# Finding the pressure that gives Si5Ge2Sn (P3m1) a chosen mean nearest-neighbour distance

For Si5Ge2Sn (P3m1), we look for the pressure that gives a mean nearest-neighbour distance of 2.359 Å, to within 0.002 Å. Each run is an r2SCAN calculation in VASP. The choice is restricted to 0, 2, 4 and 6 GPa, since these are the only settings at which a run can be made.

We begin at 0 GPa and obtain 2.407 Å. So far the value is too high. Physics gives a clear hint here: pressure usually brings the atoms closer together. Following that hint, we move to 2 GPa and obtain 2.389 Å.

A linear estimate from the last two runs puts the target near 5.3 GPa. The nearest setting we can use is 6 GPa, and it gives 2.359 Å. This meets the tolerance, and no further runs are needed.